## The surface energy of films with (100) faces that contain molybdenum and the search for a prescribed value

Among 10 films with (100) faces that contain molybdenum, a crystal is sought whose surface energy is 2.67 J/m², to within 0.08 J/m². For this purpose the surface energy is calculated candidate by candidate with PET-OMAD-S using UPET 0.3.1. The table below lists the mean nearest-neighbour distance of the candidates, as obtained in earlier calculations.

```
candidate	crystal structure	film	mean nearest-neighbour distance (Å)
Ti2VMoN2(100)	Imm2	8.0 Å	1.974
MoSiO4(100)	Cmmm	12.7 Å	1.805
W5Mo(100)	C2/m	18.9 Å	2.683
W3Mo2(100)	C2/m	10.6 Å	2.656
Ti2Mo3(100)	C2/m	19.0 Å	2.615
MoP2(100)	C2/m	11.1 Å	2.392
Ti3MoSi2C6(100)	C2	14.5 Å	1.914
CoMo2S4(100)	C2/m	16.9 Å	2.266
Ag2Mo3(100)	C2/m	13.6 Å	2.507
W2MoSi4Ge2(100)	Fmm2	4.6 Å	2.539
```

For films with (100) faces that contain molybdenum, a larger mean nearest-neighbour distance has mostly been found to go with a higher surface energy in earlier results, and the choice of the next candidate is guided accordingly.

The search begins with W5Mo(100), and its surface energy is found to be 4.29 J/m². The value is too high. The next candidate is therefore Ti2VMoN2(100), whose mean nearest-neighbour distance is smaller, at 1.974 Å, and for which 2.03 J/m² is obtained. From a straight line through the two most recent results, a mean nearest-neighbour distance of about 2.175 Å is expected to meet the target. The next candidate is CoMo2S4(100), whose mean nearest-neighbour distance of 2.266 Å comes closest, and the result is 2.71 J/m². With this, the crystal that was sought has been found.